At which biaxial strain in the (001) plane does the strain normal to the plane of Zn2Si (antifluorite) reach 2.30 %, within 0.30 %? We answer this with OFR2 calculations in VASP 6.6.1. We can run the calculations only at -2, -1, +1 and +2 %.

The first run, at +1 %, gives -1.24 %.
So far the result is too low. We know that a crystal that is stretched in a plane usually gets thinner across it, so the next run uses -1 % and gives 1.44 %.
From the last two runs, a linear estimate gives about -1.6 %. The nearest setting we can use is -2 %, and it gives 2.38 %.
With this result inside the tolerance, the search is complete.